**A target Debye temperature among crystals that contain manganese**

The aim is to find, among 12 crystals that contain manganese, one with a Debye temperature of 489 K (tolerance 10 K). Each candidate is calculated in turn with MACE-MPA-0 in MACE. The mean nearest-neighbour distance of each candidate is known from earlier calculations and listed below.

```
candidate                  mean nearest-neighbour distance (Å)
HfMnSi (Cmcm)                                           2.5059
MnCr2B2 (P4/mbm)                                        2.0408
Mn6AuIr (P-6m2)                                         2.5674
MnSnN2 (C2/m)                                           2.2768
Mn2FeNi4Pt (P4mm)                                       2.5248
MnIn2AgS4 (I-42m)                                       2.4661
RbMnF3 (cubic perovskite)                               2.3447
Mn3InC (Pm-3m)                                          2.1589
K2MnPI (Ima2)                                           2.8742
Mn2CoCuGe2 (P-6m2)                                      2.4698
Mn2Fe3Co3 (Pmma)                                        2.4415
Mn2CoNiP2 (Pmn2_1)                                      2.2469
```

Among crystals that contain manganese, a larger mean nearest-neighbour distance has mostly gone with a lower Debye temperature in earlier results. The choice follows this.

First up is MnIn2AgS4: 194 K. Too low. Next is MnCr2B2, with the smaller mean nearest-neighbour distance of 2.0408 Å, giving 837 K. From a straight line through the last two points, the mean nearest-neighbour distance should be near 2.2710 Å. We choose MnSnN2, with 2.2768 Å, and obtain 348 K. The last two results, joined by a straight line, suggest a mean nearest-neighbour distance of roughly 2.2088 Å. The remaining candidate nearest to it, Mn2CoNiP2 at 2.2469 Å, yields 524 K. The search ends without a match. The results so far and the search rule put the wanted mean nearest-neighbour distance between 2.2469 Å and 2.2768 Å, and no untried candidate falls in that range. The closest result was that of Mn2CoNiP2, at 524 K.